Using PET-OMAD-S in UPET 0.3.1, I search for the biaxial strain in the (110) plane at which the strain normal to the plane of BaSrHf2O6 (P4/mmm) equals 0.896 %, within 0.100 %. I can only run the calculation at the following settings: -1.6, -0.8, +0.8 and +1.6 %.

A run at +0.8 % comes first, and it yields -0.541 %.

My result is too low at this point. Since a crystal that is stretched in a plane usually gets thinner across it, the next setting should be -0.8 %. It gives 0.551 %.

Fitting a straight line through the two latest runs, I estimate -1.31 %. At -1.6 %, the closest setting available, the value is 1.111 %.

I have to stop here without a setting that works. The target, 0.896 %, falls between the results for -1.6 % and -0.8 %, and these are adjacent settings. The nearer result belongs to -1.6 % (1.111 %). Linear interpolation gives about -1.29 % for the target.